Setting the mean nearest-neighbour distance of Sr2InTlHg4 (R-3m) by adjusting the strain along [0001] under uniaxial stress

This search targets a mean nearest-neighbour distance of 3.098 Å (within 0.006 Å) for Sr2InTlHg4 (R-3m) by varying the strain along [0001] under uniaxial stress. All runs use PBEsol in VASP. I could only run calculations at -3.6, -2.4, -1.2 and 0 %, so the answer is restricted to these settings.

My first run, at -2.4 %, gives 3.143 Å.
At this point my result was too high. It is known that stretching a crystal usually moves its atoms apart, so the next setting I chose was -3.6 %, and it yielded 3.099 Å.
The result agrees with 3.098 Å within the tolerance, which concluded the search. In total I made two runs.